## A target density of states near the Fermi level among crystals that contain iridium

Here the search runs over 8 crystals that contain iridium. The aim is a density of states near the Fermi level of 1.302 states/eV per atom, within 0.030 states/eV per atom, and each candidate is calculated separately with WC in FLEUR. A word on the structures: they were relaxed with r2SCAN before the calculations reported here. What we know in advance is the mean atomic mass of each candidate, shown in the table below.

```
candidate	structure	mean atomic mass (u)
IrRu3	Pmm2	124
Ti5Ir3	P4/mmm	102
Pt6RhIr	P-6m2	183
IrMo	R-3m	144
Ta2NbIr	Heusler	162
Al4GaIr5	P4/mmm	114
RhIr	Pmmm	148
PdIr5	P-3m1	178
```

Earlier results for crystals that contain iridium show that those with a higher mean atomic mass mostly have a higher density of states near the Fermi level. This guides the choice of the next candidate.

First we calculate Ta2NbIr, which gives 0.456 states/eV per atom.

Too low. Following the rule of thumb, we choose Pt6RhIr, whose mean atomic mass of 183 u is higher, and find 1.855 states/eV per atom.

A straight line through the last two points meets the target at a mean atomic mass of about 175 u. The nearest candidate left, PdIr5 with 178 u, gives 1.033 states/eV per atom.

The search therefore finishes without finding the crystal it was meant to find. From the values obtained and the rule behind the choice of candidates, one expects that crystal to have a mean atomic mass in the range from 178 u to 183 u. The candidates still untried all lie outside this range. The closest value seen so far is 1.033 states/eV per atom, obtained for PdIr5.